Among 13 crystals that contain selenium, I searched for one with a band gap within 0.050 eV of 1.165 eV, calculating the candidates one at a time with WC in Quantum ESPRESSO 7.5. The crystal structures come from an earlier relaxation with PBE.

Below, each candidate is listed with its known mean atomic mass.

\begin{tabular}{lrr}
\hline
candidate & structure & mean atomic mass (u) \\
\hline
ZrHfSe4 & P-4m2 & 97.6 \\
GaInSe3 & P6\_3/mmc & 84.3 \\
Zn3Te2Se & P6\_3mc & 88.4 \\
CdHgTeSe & R3m & 129.9 \\
K5NaSe3 & P-62m & 50.6 \\
MgCd3Se4 & P-43m & 84.7 \\
ZnCd2Te2Se & P3m1 & 104.1 \\
Cd7SeS6 & R3m & 75.6 \\
La2Se2S & P-6m2 & 93.6 \\
Au4SeS & Amm2 & 149.8 \\
Mg5TeSe4 & I-4m2 & 56.5 \\
Au2Se3 & Fdd2 & 126.2 \\
BeCd2Te2Se & P3m1 & 94.7 \\
\hline
\end{tabular}

For crystals that contain selenium, earlier results indicate that a higher mean atomic mass mostly goes with a smaller value of band gap, and I chose the candidates with this in mind.

The first candidate is CdHgTeSe, and its band gap comes out as 0.000 eV. That is too low, so I turned next to a crystal with a lower mean atomic mass: GaInSe3, whose mean atomic mass is 84.3 u. It gives 0.000 eV. The result lies below the target, so the next candidate was K5NaSe3, with a lower mean atomic mass of 50.6 u. Its result is 1.159 eV. This is the crystal sought, with a value that matches 1.165 eV within the tolerance.